The aim was to find, among 16 crystals that contain lead, a crystal with a formation energy of -1.175 eV/atom within 0.090 eV/atom. Calculations used r2SCAN+rVV10 in the unnamed plane-wave code, one candidate after another. Below, the candidates are listed with their known mean atomic mass.

\begin{tabular}{lrr}
\hline
candidate & structure & mean atomic mass (u) \\
\hline
HfTiPb2O6 & Pmm2 & 73.68 \\
ScTaPb2O6 & Amm2 & 73.63 \\
BaGe2PbO6 & P4/mmm & 58.58 \\
ZnPbO2 & P4mm & 76.14 \\
MgMoPb2O6 & I4/m & 63.06 \\
CdPbS2 & I4/mcm & 95.93 \\
Mg5CdPb6O12 & I4mm & 69.55 \\
TiSnPb2O6 & P4mm & 67.70 \\
ZrTi2Pb3O9 & P-3m1 & 63.50 \\
HgPbS2 & P3m1 & 117.98 \\
Pb2TeSe & R3m & 155.24 \\
PbHCl2 & P2\_1/c & 69.78 \\
Zr3SnPb2O9 & P-3m1 & 63.38 \\
Sn2PbSeS2 & Cmcm & 97.95 \\
ScPbPBr2 & P-6m2 & 88.59 \\
MgPbS2 & I4/mcm & 73.91 \\
\hline
\end{tabular}

We guided the choice by a trend seen in earlier results for crystals that contain lead. Those with a higher mean atomic mass mostly show a higher formation energy. We began with BaGe2PbO6, which gives -1.983 eV/atom. The result falls short of the target. ZnPbO2, with its higher mean atomic mass of 76.14 u, gives -1.212 eV/atom. This crystal meets the target of -1.175 eV/atom, and the search ends.